## Search for a target mean nearest-neighbour distance among crystals that contain tungsten

The search seeks, among 10 crystals that contain tungsten, one with a mean nearest-neighbour distance of 2.6724 Å to within 0.0200 Å, calculating each candidate in turn with PET-OMat-S in UPET.

For each candidate the mean atomic mass is known beforehand:

```
candidate    structure  mean atomic mass (u)
W3Si4Ge2          C2/m                 89.90
TaNbW2Mo4         R-3m                128.17
HfNb2WN4          P2/m                 75.52
TaNbW2Si5           Cm                 86.88
HfWCN             P3m1                 97.09
W2Mo              Immm                154.54
Zr4HfTi2WN8     I4/mmm                 58.44
NiW2            I4/mmm                142.12
WMo4              I4/m                113.53
TiWSiC3           P3m1                 49.30
```

The choice is guided by earlier results for crystals that contain tungsten, in which the mean nearest-neighbour distance is mostly larger where the mean atomic mass is higher.

TaNbW2Si5 is taken first and gives 2.5775 Å. To raise the result, HfWCN, with a higher mean atomic mass of 97.09 u, is calculated next: 2.2184 Å. Against the rule of thumb, HfWCN lies further from the target, a sign that mean atomic mass is not all that counts. Since the value is too low, W2Mo follows, with its higher mean atomic mass of 154.54 u. The result is 2.6587 Å. It is thus the crystal sought, found after three runs.